Suppose we need CaF2 (fluorite) with a mean nearest-neighbour distance of 2.2706 Å, within 0.0060 Å. Which pressure achieves this? Calculations with PBE in VASP will tell. Calculations are available only at the following settings: 0, 4, 8 and 16 GPa.

We begin at 4 GPa and obtain 2.3523 Å.
So far the result is too high. We know that pressure usually brings the atoms closer together. Following that, the next run uses 16 GPa and yields 2.2748 Å.
That value lies close enough to the target of 2.2706 Å, and the search stops after two runs.